Screening of crystals of space group P-3m1 for a target density

Which of 13 crystals of space group P-3m1 has a density of 9.2 g/cm³, within 0.3 g/cm³? Candidates are calculated one after another with EAM, run in LAMMPS 22 Jul 2025.

The mean atomic mass of each candidate is already known and is listed below.

| candidate | mean atomic mass (u) |
|---|---|
| Co3Pd | 70.8 |
| TiTa2Co9 | 78.3 |
| Fe2Ni3 | 57.6 |
| Fe8CoNi3 | 56.8 |
| Fe3Co2Pt | 80.1 |
| Fe3Co2Ni | 57.3 |
| PdPt2 | 165.5 |
| FeNi5 | 58.2 |
| Fe2Co3Pt | 80.6 |
| Pd2Pt | 136.0 |
| NiCu2Ag | 73.4 |
| Al2Ni | 37.6 |
| Fe3Co2Pd | 65.3 |

The choice was guided by earlier results for crystals of space group P-3m1: where the mean atomic mass is higher, the density is mostly higher as well.

A first calculation, for FeNi5, gives 8.8 g/cm³.

Below target, so the next candidate has a higher mean atomic mass: Fe3Co2Pd at 65.3 u, giving 9.1 g/cm³.

This crystal is the one sought, and the search ends.